Calculations with r2SCAN in the unnamed plane-wave code are used to find the share of S replaced by Se at which the maximum zone-centre vibration frequency of ZrS2 (P2_1/c) equals 378.4 cm⁻¹ to within 7.0 cm⁻¹. Only the settings 0, 37.5, 62.5, 75 and 100 % were available for the runs.

At 62.5 %, the first run yields 330.3 cm⁻¹. Since the value is too low and one run alone cannot show the direction, a second run follows at 75 %, giving 280.1 cm⁻¹. With the last step in the wrong direction, 0 % on the other side comes next, giving 395.7 cm⁻¹. Choosing 37.5 %, which lies between 0 % and 62.5 %, where the target is bracketed, gives 374.8 cm⁻¹. The tolerance is satisfied at this point, which concludes the search. Exactly 378.4 cm⁻¹ would follow, by interpolation between the runs, at about 31.0 %.

The complete set of runs, arranged in the order in which they were made, is given in the table that follows.

| share replaced (%) | max. vibration at Γ (cm⁻¹) |
|---|---|
| 62.5 | 330.3 |
| 75 | 280.1 |
| 0 | 395.7 |
| 37.5 | 374.8 |